The question is at which pressure the band gap of AlN (wurtzite) reaches 7.041 eV, within 0.040 eV. Calculations with PBE0 in VASP 6.6.1 are used to answer it. Structural relaxation was carried out separately, with PBEsol, before the present calculations. Only the settings 0, 5, 10 and 20 GPa were available for the calculations.

The first run, at 0 GPa, gave 6.284 eV. Because the first run was made at the extreme setting and its result was too low, the search can proceed in one direction only. The run at 10 GPa followed and gave 6.706 eV. A straight line through the last two runs reaches the target at about 17.9 GPa. The nearest available setting, 20 GPa, gave 7.065 eV. The target is thus met within the tolerance, and the search concludes.